Here we search for the strain along [010] under uniaxial stress that gives MgZn3O4 (Amm2) a volume per atom of 12.18 Å³, with a tolerance of 0.01 Å³, by running WC calculations in SIESTA 5.4.2. Runs are available at -3, -2, -1 and 0 % and at no other settings.

We start at 0 % and get 12.35 Å³. Our current value is too high. Because stretching a crystal usually gives it more volume, the next run uses −1 %, and the result is 12.29 Å³. The straight line through our last two points crosses the target near −2.8 %. Running at −3 %, the closest setting, gives 12.18 Å³. This lies within the tolerance, so we are done.